Which of the crystals of space group P3m1 has the effective electron mass we want

The question is which of 9 crystals of space group P3m1 has an effective electron mass of 0.770 mₑ, within 0.020 mₑ. I calculated the effective electron mass for one candidate at a time, with LDA in VASP. The minimum direct gap of every candidate is already known from earlier calculations. I have listed them below.

| candidate | minimum direct gap (eV) |
|---|---|
| MgZrN2 | 2.913 |
| HfSeS | 1.403 |
| Mg3Te2Se | 1.796 |
| CdPbTe2 | 1.278 |
| Ga7InP8 | 0.837 |
| CdPbSe2 | 1.496 |
| ZnSiN2 | 0.935 |
| LuScO3 | 4.270 |
| CdPbS2 | 1.702 |

I went by a trend seen in earlier results for crystals of space group P3m1. Those with a larger minimum direct gap mostly have a larger effective electron mass.

I started with LuScO3, which gives 0.979 mₑ.

The result is above the target. I moved to a crystal with a smaller minimum direct gap, MgZrN2 with 2.913 eV. It comes out at 0.811 mₑ.

That is too high. So the next candidate has a smaller minimum direct gap: Mg3Te2Se, at 1.796 eV. It gives 0.188 mₑ.

I stopped the search after three runs without a match. We were aiming for 0.770 mₑ. The results and the search rule put the wanted minimum direct gap between 1.796 eV and 2.913 eV. No candidate left untried has a minimum direct gap in that window. The closest was MgZrN2, with 0.811 mₑ.